# Search among films that contain sulfur for a specified value of the electron affinity

Which of 12 films that contain sulfur has an electron affinity of 3.725 eV, to within 0.090 eV, is determined by calculating one candidate after another with PBEsol+D3 in SIESTA 5.4.2. Prior to these calculations, all structures had been relaxed with PBEsol.

The candidates are listed below together with their band gap, taken from earlier calculations.

```
candidate         crystal structure                    film  band gap (eV)
MgZn4S5(100)                    I-4                   4.3 Å            2.3
CsLuS2(11-20)              P6_3/mmc                   3.9 Å            2.9
Mg3ZnS4(11-20)                 R-3m                   3.6 Å            3.4
La2SO2(11-20)                 P-3m1                   8.0 Å            2.5
LiAlS2(11-20)                  P3m1                  11.3 Å            2.3
CuBiS2(100)                    Pnma                  15.4 Å            0.3
InAgS2(110)                   I-42d                   4.1 Å            2.2
MgCd3S4(010)                 P2_1/m                   7.6 Å            0.6
Zn2CdSe2S(11-20)               P3m1                   8.1 Å            2.1
K2SBr2O5(11-20)                   –  12 Å, S at the surface            3.0
ZnCd2SeS2(100)                I-4m2                   6.1 Å            1.8
MgZnCd2S4(010)                   Cm                  10.0 Å            2.4
```

Among films that contain sulfur, earlier results indicate that the electron affinity is mostly smaller where the band gap is larger. This trend was used in selecting candidates. The search is started with K2SBr2O5(11-20), which gives 3.122 eV. A crystal with a smaller band gap is required because the result lies below the target. MgZnCd2S4(010), with a band gap of 2.4 eV, is calculated next and gives 3.808 eV. This is within the tolerance of the target, 3.725 eV, and this crystal is therefore identified as the one sought. The search ended after two runs.